# Crystals that contain fluorine selected by minimum direct gap

Which of 8 crystals that contain fluorine has a minimum direct gap of 6.522 eV, to within 0.200 eV? The minimum direct gap is obtained candidate by candidate from r2SCAN calculations in VASP. The mean atomic mass of each candidate is already known and is listed below.

<table>
<tr><th>candidate</th><th>structure</th><th>mean atomic mass (u)</th></tr>
<tr><td>NbTlF8</td><td>Amm2</td><td>44.93</td></tr>
<tr><td>BaSnF6</td><td>P2/m</td><td>46.25</td></tr>
<tr><td>Li2SnF6</td><td>P321</td><td>27.40</td></tr>
<tr><td>Rb2KAsF6</td><td>Fm-3m</td><td>39.89</td></tr>
<tr><td>Cs2PtCl3F3</td><td>Fmm2</td><td>69.36</td></tr>
<tr><td>Rb2NaInF6</td><td>Fm-3m</td><td>42.27</td></tr>
<tr><td>BeF2</td><td>P3_121</td><td>15.67</td></tr>
<tr><td>AlH2F</td><td>P4/mmm</td><td>12.00</td></tr>
</table>

Among crystals that contain fluorine, a higher mean atomic mass has in earlier results mostly gone together with a smaller minimum direct gap, and the selection follows this relation.

The search begins with Rb2KAsF6, whose minimum direct gap comes out as 4.987 eV. As the result falls short of the target, the next candidate has a lower mean atomic mass. This is Li2SnF6, at 27.40 u, which gives 6.483 eV. This crystal is therefore the one sought, and the search ends.